Among 14 crystals that contain antimony, which has a volume per atom of 28.731 Å³? We accept a deviation of 0.500 Å³. The volume per atom comes from PBEsol calculations in VASP, one candidate at a time.

The candidates and their known mean atomic mass are as follows.

```
candidate     structure  mean atomic mass (u)
Ga5Sb2As3            Cm                    82
GaSb        zinc blende                    96
InBSbN             Pmm2                    65
B5SbAs2P2           R3m                    39
ZnSiSbP      I2_12_12_1                    62
Ga2SbAs3           P3m1                    81
V6BiSb3             R3m                    88
In2B5Sb5P2           Cm                    68
AlGa2Sb2As           Cm                    81
In4SbAs3          P-43m                   101
Pb2SbI             P3m1                   166
InB2Sb3            Imm2                    84
ScSbSe3             R3m                    81
Sc5Al2Sb7          C2/m                    81
```

In crystals that contain antimony, a higher mean atomic mass tends to come with a larger volume per atom. Earlier results show this, and it steers the next pick.

The first calculation, for InB2Sb3, gives a volume per atom of 22.352 Å³.

The result falls short of the target, so a higher mean atomic mass is needed. In4SbAs3 has 101 u and gives 29.820 Å³.

A linear estimate from the last two points gives a mean atomic mass of about 99 u. Of those left, GaSb comes nearest, with 96 u. It gives 28.558 Å³.

This crystal fits. No further candidate is needed.